Target: a formation energy of -1.0284 eV/atom, within 0.0500 eV/atom, among 11 crystals that contain hydrogen. Each candidate is calculated in turn with rev-vdW-DF2 in VASP. Known values of the mean nearest-neighbour distance, from earlier calculations, are as follows.

```
candidate,structure,mean nearest-neighbour distance (Å)
Sn2H2O,C2/m,2.003
H2O,P4_2nm,0.996
ScHO2,P6_3/mmc,1.444
KInH2O2,Amm2,1.439
HS,rock salt,2.128
CuGeH12N2O6,P-1,1.096
RbInH2O2,Amm2,1.457
CoSnH3,Cmcm,1.475
InTlH2O2,Amm2,1.451
MnH4SCl2O,C2,1.534
NaFeH4,Cmmm,1.701
```

Guided by earlier results for crystals that contain hydrogen, where a larger mean nearest-neighbour distance mostly came with a higher formation energy, the search picks candidates accordingly. A first calculation for CuGeH12N2O6 returns -0.8751 eV/atom. Next, H2O, picked for its smaller mean nearest-neighbour distance of 0.996 Å because the last value was too high. It returns -1.0281 eV/atom. Since this crystal fits, the search stops after two runs.